We have been determining, by calculation with PET-OMAD-S in UPET 0.3.1, which share of Ta replaced by Nb gives TaC (rock salt) a shear modulus of 138 GPa to within 1 GPa. Our runs are restricted to 0, 25, 50, 75 and 100 %, which means any answer must come from among these points.

At 100 %, the first calculation returned 134 GPa. Since the first result was too low and had come from a setting at the edge of the range, every remaining candidate lay on a single side of it. The search moved to 75 %, and this run gave 138 GPa. Since this is within the tolerance, the search was complete.